## Screening sheets that contain oxygen by effective electron mass

Among 9 sheets that contain oxygen, we look for one whose effective electron mass is 0.37 mₑ, to within 0.06 mₑ. Each candidate is calculated in turn with r2SCAN+rVV10, using the unnamed code.

For each candidate, the minimum direct gap is already known from previous calculations, and the table below gathers them.

\begin{tabular}{lrr}
\hline
candidate & form & minimum direct gap (eV) \\
\hline
MgGeSn2O4 & single layer & 2.710 \\
MgTiO3 & single layer & 3.954 \\
ZnPb2O3 & single layer & 2.359 \\
W4S3O5 & 2 layers & 1.439 \\
V2O5 & 2 layers & 2.438 \\
WMoO6 & single layer & 2.631 \\
MoO3 & 2 layers & 3.132 \\
ZnSn2O3 & single layer & 2.502 \\
PbSeO3 & 2 layers & 3.834 \\
\hline
\end{tabular}

In earlier results for sheets that contain oxygen, the crystals whose minimum direct gap is larger mostly have an effective electron mass that is larger. This trend guides the choice.

We begin with V2O5 and obtain 2.24 mₑ.

To bring the value down, we move to a smaller minimum direct gap and take W4S3O5, at 1.439 eV. The calculation gives 0.37 mₑ.

The result meets the target of 0.37 mₑ within the tolerance, and this crystal is the one sought.